The biaxial strain in the (100) plane is sought at which the c-axis lattice thermal conductivity at 300 K of SnO2 (rutile) comes to 47.20 W/(m K), to within 0.40 W/(m K). Runs use PBEsol with VASP. Calculations are available only at -0.75, 0, +0.75 and +1.5 %.

First run: 0 %, giving 51.13 W/(m K). Since the result exceeds the target and a single run cannot show the direction, -0.75 % is tried next. The result is 51.56 W/(m K).

Wrong direction: the next run is at +1.5 %, on the other side, giving 43.99 W/(m K). The last two results, joined by a straight line, point to about +0.55 %. At +0.75 %, the nearest setting, the result is 47.42 W/(m K). The result lies within the tolerance, and the search stops here.